Young's modulus as a selection criterion within crystals that contain oxygen

This section describes a search among 12 crystals that contain oxygen for a Young's modulus of 166.40 GPa, within a tolerance of 9.00 GPa. Each candidate was calculated in turn with PBEsol as implemented in VASP.

For each candidate, the formation energy is already known from earlier calculations, as listed below.

| candidate | structure | formation energy (eV/atom) |
|---|---|---|
| NaSbO2 | R-3m | -1.29 |
| Sr2LiAuO4 | P4/mmm | -1.99 |
| Ba6GeSnO2 | Fm-3m | -1.44 |
| Ca2ZrTiO6 | P4mm | -3.26 |
| SiGeSb2O | Cc | -0.38 |
| Hf2GeSnO8 | P2/m | -2.67 |
| In2Si2O7 | C2/m | -2.35 |
| NbAlO4 | I-4m2 | -2.87 |
| RbIO3 | R3m | -1.12 |
| CuBO2 | I-42d | -1.55 |
| Ba2NbVO6 | P4/mmm | -2.91 |
| Cd2GeO4 | I-42d | -1.40 |

In earlier results for crystals that contain oxygen, the formation energy and the Young's modulus mostly move in opposite directions, so that a higher formation energy goes with a lower Young's modulus. We use this to pick candidates.

For the first candidate, Cd2GeO4, the calculation yields a Young's modulus of 51.53 GPa. The result falls short of the target, which points to a crystal with a lower formation energy. For Hf2GeSnO8, with -2.67 eV/atom, the value is 268.50 GPa. Fitting a straight line to the last two results gives a formation energy of about -2.07 eV/atom for the target. The next candidate is Sr2LiAuO4 (-1.99 eV/atom), the nearest one remaining, which gives 129.79 GPa. The linear estimate based on the last two results is a formation energy of about -2.17 eV/atom. We therefore calculated In2Si2O7, whose formation energy of -2.35 eV/atom is the closest among those left, and obtained 167.91 GPa. The search is complete: this is the crystal being looked for.